The aim here is to find the strain along [001] under uniaxial stress at which the density of VAlRe2 (F-43m) reaches 13.29 g/cm³, within 0.01 g/cm³. This is done with calculations using PBEsol in GPAW. It should be kept in mind that runs are possible only at -1.5, 0, +1.5 and +3 %.

The value at 0 %, the first setting tried, is 13.34 g/cm³. Because stretching a crystal usually lowers its density, and the value at this point is too high, it makes sense to move to +3 %. This run gave 13.28 g/cm³. This is within the tolerance of the target, so the search ends here.